Among 9 crystals of space group P-6m2, which one reaches a maximum zone-centre phonon frequency without LO shift of 350.83 cm⁻¹, within 10.00 cm⁻¹? We calculate the maximum zone-centre phonon frequency without LO shift with PBEsol in the unnamed code, candidate by candidate.

The following table lists the bulk modulus of the candidates. All values come from earlier calculations.

```
candidate	bulk modulus (GPa)
Nb5MoN6	345.93
Nb4VC2N3	316.66
Nb2WCN2	338.85
HfNb2VN4	318.03
Cu3Pd3Sn2	151.76
Mo2AlC	225.19
Ti3MoN4	305.60
W2P3	193.07
TiAl2Rh	138.16
```

For crystals of space group P-6m2, bulk modulus and maximum zone-centre phonon frequency without LO shift tend to rise together. A higher bulk modulus mostly means a higher maximum zone-centre phonon frequency without LO shift. This trend steers the search. We calculate Ti3MoN4 first. Its maximum zone-centre phonon frequency without LO shift is 595.84 cm⁻¹. The last result is too high. So the next candidate has a lower bulk modulus: W2P3, at 193.07 GPa. It gives 549.28 cm⁻¹. The result is too high. TiAl2Rh has a lower bulk modulus, namely 138.16 GPa. It comes out at 346.59 cm⁻¹. The target was 350.83 cm⁻¹. This crystal meets it, so the search stops here.